In this exercise we ask at which biaxial strain in the (001) plane the density of Al2CoNi (Cmmm) reaches 6.138 g/cm³, within 0.004 g/cm³. We answer it with PBEsol calculations in VASP 6.6.1. Only the settings -0.5, 0, +0.5 and +1 % are open to us, so we work with these.

The first run, at 0 %, gives 6.191 g/cm³.
The current value is too high, and stretching a crystal usually lowers its density. Both together point to +1 % as the next setting. Running it gives 6.135 g/cm³.
This meets the target of 6.138 g/cm³ within the tolerance, which took two runs in all.
To hit 6.138 g/cm³ exactly, interpolation between the runs suggests a setting of about +0.946 %.